Which of the crystals of space group R3m has the wanted mean nearest-neighbour distance

Among 11 crystals of space group R3m, we look for a mean nearest-neighbour distance of 2.6959 Å within 0.0300 Å. Candidates are run one after another, with revTPSS in VASP.

For all candidates, the mean atomic mass is known in advance:

| candidate | mean atomic mass (u) |
|---|---|
| MgGaInO4 | 38.98 |
| Y3AlInN5 | 47.86 |
| HfTaSiC | 99.88 |
| BaSrZr2O6 | 50.34 |
| FeSbO3 | 45.12 |
| AlGa3InSb5 | 95.98 |
| VGe2Sb | 79.49 |
| MgGaInSe4 | 74.96 |
| HfWSiC | 100.61 |
| ZnCdTe2 | 108.25 |
| CdPbSeS | 107.66 |

For crystals of space group R3m, those with a higher mean atomic mass mostly have a larger mean nearest-neighbour distance. We use this to choose the next candidate.

For MgGaInO4, the first candidate, the mean nearest-neighbour distance is 1.9955 Å. Too low. Next is CdPbSeS, whose mean atomic mass is higher, at 107.66 u. The result is 2.8383 Å. Fitting a straight line to the last two results points to about 96.06 u in mean atomic mass. Among those left, AlGa3InSb5 is nearest with 95.98 u. Its result is 2.6729 Å. That matches 2.6959 Å. The search ends after three runs.